## On the choice of pressure that gives Ti6AlSiC4 (P-6m2) a desired mean nearest-neighbour distance

The question here is at which pressure the mean nearest-neighbour distance of Ti6AlSiC4 (P-6m2) reaches 2.190 Å, within 0.001 Å, and calculations with MACE-MPA-0 in MACE are used to answer it. At our disposal are runs at the settings 0, 2, 4 and 8 GPa and at no others, and it is within this set that the answer has to be found.

Starting at 0 GPa, one obtains 2.218 Å.

It is known that pressure usually brings the atoms closer together. With the current value too high, this fixes the side on which the search must continue, and the run with 4 GPa returned 2.203 Å.

The last two runs, joined by a straight line, suggest that the target is reached at about 7.5 GPa. We therefore take 8 GPa, the nearest setting, and obtain 2.190 Å.

That is close enough to 2.190 Å, so no further run is needed.